Among 10 crystals that contain lithium, I searched for one with a band gap of 6.771 eV, within 0.100 eV. The calculations used PBEsol in Quantum ESPRESSO 7.5, one candidate per run. The formation energy of every candidate is already known from earlier calculations. I have listed them below.

```json
[
  {"candidate": "Li2CuI3", "structure": "P-3m1", "formation energy (eV/atom)": -0.9258},
  {"candidate": "LiCr4SbO8", "structure": "I-4m2", "formation energy (eV/atom)": -1.8578},
  {"candidate": "Li3GaIn", "structure": "R3m", "formation energy (eV/atom)": -0.3252},
  {"candidate": "Na3Li2F5", "structure": "R-3m", "formation energy (eV/atom)": -2.7647},
  {"candidate": "LiAu7O4", "structure": "C2/m", "formation energy (eV/atom)": -0.1294},
  {"candidate": "Rb2LiRhCl6", "structure": "P-3m1", "formation energy (eV/atom)": -1.5190},
  {"candidate": "Rb2LiInCl6", "structure": "Fm-3m", "formation energy (eV/atom)": -1.6963},
  {"candidate": "LiSc", "structure": "C2/m", "formation energy (eV/atom)": 0.2170},
  {"candidate": "LiZr2SbO6", "structure": "C2/m", "formation energy (eV/atom)": -2.5882},
  {"candidate": "LiAu", "structure": "CsCl type", "formation energy (eV/atom)": -0.4952}
]
```

The choice was guided by earlier results for crystals that contain lithium. In those, a higher formation energy mostly came with a smaller band gap.

The search began with Li3GaIn. That gives 0.000 eV. Too low, so I picked Na3Li2F5, whose formation energy is lower at −2.7647 eV/atom. Its result is 6.796 eV. That settles it, after two runs in total.